# Identification of a crystal with a target maximum gap near the Fermi level among tin-doped crystals

Calculations with r2SCAN in VASP are used to search 12 tin-doped crystals for one with a maximum gap near the Fermi level of 2.498 eV, within 0.100 eV. Only one candidate is calculated at a time.

For each candidate, the change in volume per atom has been calculated previously. These values are collected in the table.

```json
[
  {"candidate": "ScAlO3", "crystal structure": "R3c", "defect": "Sn-doped, cell of 40 atoms", "change in volume (%)": 4.0},
  {"candidate": "Al8Sb3As2P3", "crystal structure": "P3m1", "defect": "Sn-doped, cell of 48 atoms", "change in volume (%)": 1.0},
  {"candidate": "AlN", "crystal structure": "wurtzite", "defect": "Sn-doped, cell of 48 atoms", "change in volume (%)": 2.4},
  {"candidate": "ZnCu2SiTe4", "crystal structure": "I-42m", "defect": "Sn-doped, cell of 32 atoms", "change in volume (%)": 0.0},
  {"candidate": "AlInS3", "crystal structure": "R3c", "defect": "Sn-doped, cell of 30 atoms", "change in volume (%)": 0.7},
  {"candidate": "Al3AsP2", "crystal structure": "P3m1", "defect": "Sn-doped, cell of 54 atoms", "change in volume (%)": 1.5},
  {"candidate": "MgSiAs2", "crystal structure": "I-42d", "defect": "Sn-doped, cell of 32 atoms", "change in volume (%)": 2.1},
  {"candidate": "BN", "crystal structure": "zinc blende", "defect": "Sn-doped, cell of 54 atoms", "change in volume (%)": 5.4},
  {"candidate": "Al2SbAs", "crystal structure": "R3m", "defect": "Sn-doped, cell of 28 atoms", "change in volume (%)": -0.1},
  {"candidate": "CdSb2O6", "crystal structure": "P-31m", "defect": "Sn-doped, cell of 27 atoms", "change in volume (%)": 0.3},
  {"candidate": "SiGe3", "crystal structure": "P3m1", "defect": "Sn-doped, cell of 36 atoms", "change in volume (%)": 1.4},
  {"candidate": "Al3SbAsP", "crystal structure": "P3m1", "defect": "Sn-doped, cell of 24 atoms", "change in volume (%)": 2.9}
]
```

Among tin-doped crystals, a larger change in volume per atom has mostly been found to go with a larger maximum gap near the Fermi level. The choice of candidates is guided accordingly.

For Sn-doped ZnCu2SiTe4, taken first, the maximum gap near the Fermi level comes out as 0.287 eV.

This is too low, so a crystal with a larger change in volume per atom is taken next: Sn-doped AlN, whose change in volume per atom is 2.4 %. It gives 3.397 eV.

A straight-line estimate gives a change in volume per atom of approximately 1.7 % for the target. Of the candidates left, Sn-doped Al3AsP2 lies nearest, at 1.5 %, and a value of 0.997 eV is found.

If the last two results are joined by a straight line, the target corresponds to a change in volume per atom of roughly 2.1 %. Among those not yet calculated, Sn-doped MgSiAs2 (2.1 %) is nearest, and the result is 1.571 eV.

On the basis of the results obtained and the rule used to guide the search, the required crystal is expected to have a change in volume per atom between 2.1 % and 2.4 %. None of the candidates not yet calculated falls within this interval. The closest value found is that of Sn-doped AlN, 3.397 eV, and the search is therefore ended after four runs.